The task is to identify which of 8 crystals that contain chlorine has a band gap within 0.1 eV of 3.6 eV, calculating the band gap with HSE06 in VASP for one candidate at a time. The structures had been relaxed with PBE+D3(BJ) before these calculations. The mean atomic mass of each candidate is already known and listed below.

| candidate | structure | mean atomic mass (u) |
|---|---|---|
| CuTe2Cl | P2_1/c | 88.5 |
| TiCl4 | C2/c | 37.9 |
| Hg2PCl | P3m1 | 116.9 |
| Ir2Br5Cl | Amm2 | 102.4 |
| HfTiN2Cl2 | P2_1/m | 54.2 |
| Ti2Br3Cl5 | P1 | 51.3 |
| VInN2Cl2 | Cm | 44.1 |
| Mg2AsCl | R3m | 39.7 |

Earlier results show a trend for crystals that contain chlorine. Those whose mean atomic mass is higher mostly have a smaller band gap, and this guides the selection.

First, Hg2PCl is calculated. Its band gap is 0.0 eV. To bring the value up, TiCl4 is chosen for its lower mean atomic mass of 37.9 u. It yields 3.6 eV. The search therefore ends: this is the crystal sought.